### A wanted Fermi velocity among crystals that contain tungsten

Question: which of 12 crystals that contain tungsten reaches a Fermi velocity of 5.1 ×10⁵ m/s, within 0.1 ×10⁵ m/s? I answer it one calculation at a time, with r2SCAN in VASP. All structures had been relaxed with PBEsol first. The table gives the known mean atomic mass of every candidate.

| candidate | mean atomic mass (u) |
|---|---|
| TaW2 (Fmmm) | 182.9 |
| TiW (Cmmm) | 115.9 |
| TaWMo (Fmm2) | 153.6 |
| TaW (R-3m) | 182.4 |
| TiWC2 (Pmm2) | 63.9 |
| W2Mo (Fmmm) | 154.5 |
| AlW2 (Fmmm) | 131.6 |
| W2Mo (I4/mmm) | 154.5 |
| NbW (Cmmm) | 138.4 |
| WP (WC type) | 107.4 |
| VWN2 (P-3m1) | 65.7 |
| TaW (CsCl type) | 182.4 |

Earlier results for crystals that contain tungsten show that those with a higher mean atomic mass mostly have a higher Fermi velocity. I use this to choose candidates.

I begin with WP and get a Fermi velocity of 7.2 ×10⁵ m/s. That is above the target. Next is TiWC2, with a lower mean atomic mass of 63.9 u. Result: 2.8 ×10⁵ m/s. Too low a result was obtained, and the next candidate, VWN2, was picked for its higher mean atomic mass of 65.7 u. Its result is 5.1 ×10⁵ m/s. That is the crystal sought. I needed three runs to find it.